Target: a density of 5.243 g/cm³ for In2AsP (P-4m2), within 0.010 g/cm³. The setting to vary is the biaxial strain in the (001) plane. All runs use PET-OMAD-S in UPET 0.3.1. The search is limited to -3, -1.5, 0, +1.5 and +3 %. Runs cannot be made at any other setting.

The search starts at +3 %. The result is 5.083 g/cm³. So far the result is too low. Since stretching a crystal usually lowers its density, the search moves to +1.5 %. That run gives 5.137 g/cm³. The last two runs suggest, on a straight line, a setting of about −1.4 %. The nearest available one is −1.5 %. At −1.5 %, the value is 5.272 g/cm³. Between −1.5 % and +1.5 %, the value passes the target. The run at 0 % splits that range. It yields 5.201 g/cm³. No available setting reaches 5.243 g/cm³ within the tolerance. The target lies between the results of −1.5 % and 0 %, which are neighbours. Of these, −1.5 % is closer, at 5.272 g/cm³. The line joining the two results meets the target at about −0.9 %.